Using PBE in SIESTA 5.4.2, we look for the share of Ti replaced by Cr at which Ti8CN3 (C222) reaches a lattice parameter a of 5.56 Å, allowing a deviation of 0.02 Å. It is worth keeping in mind that the runs are limited to a fixed set of settings, namely 0, 12.5, 75 and 100 %.

At 75 %, the starting point, the result is 5.63 Å. The result is too high, but from one point we cannot yet see the direction. A second run at 100 % gives 5.56 Å. This agrees with the target within the tolerance, which concludes the search.